InP (zinc blende): mean nearest-neighbour distance against pressure

Which pressure brings the mean nearest-neighbour distance of InP (zinc blende) to 2.482 Å? We accept results within 0.007 Å. Each run is done with VASP 6.6.1 at the PBEsol level. Only the settings 0, 2, 4 and 8 GPa are available for runs.

Run 1 is at 0 GPa and gives 2.546 Å. So far the result is too high. From physics, pressure usually brings the atoms closer together. The next setting is chosen on the side this points to. 4 GPa gives 2.501 Å. The last change helped but did not reach the target. We go further, to 8 GPa, and get 2.465 Å. 4 GPa and 8 GPa are neighbours among the available settings. Their results bracket the target of 2.482 Å. Neither result is close enough. The better of the two is 8 GPa, which gives 2.465 Å. On a straight line between them, the target would sit at about 6.1 GPa.